Out of 11 crystals of space group C222 that contain oxygen, we want the one with a lattice parameter a of 5.52 Å within 0.01 Å. The lattice parameter a comes from PET-OMat-S calculations in UPET, done candidate by candidate. Below is the mean atomic mass of each candidate, known before the search starts.

```
candidate  mean atomic mass (u)
ZrHfMo2O8                  49.1
HfV2O6                     41.8
WSi2O6                     37.3
ZrTiMo2O8                  38.2
HfV2MoO8                   42.0
HfTi2NbO8                  41.3
TaNb3O8                    49.0
ZrHfSi2O8                  37.8
Hf3VO8                     59.5
ZrHfV2O8                   41.6
Zr2HfTiO8                  44.7
```

Among crystals of space group C222 that contain oxygen, a higher mean atomic mass mostly goes with a larger lattice parameter a, according to earlier results. This tells us where to look first. For ZrHfSi2O8, the first candidate, the lattice parameter a is 5.30 Å. Since we fell short, we look for a higher mean atomic mass. HfV2MoO8, at 42.0 u, gives 5.54 Å. The linear estimate says a mean atomic mass of about 41.6 u. We pick ZrHfV2O8, whose mean atomic mass of 41.6 u is the closest available, and obtain 5.52 Å. This is close enough to the target of 5.52 Å, and the search ends with this crystal after three runs.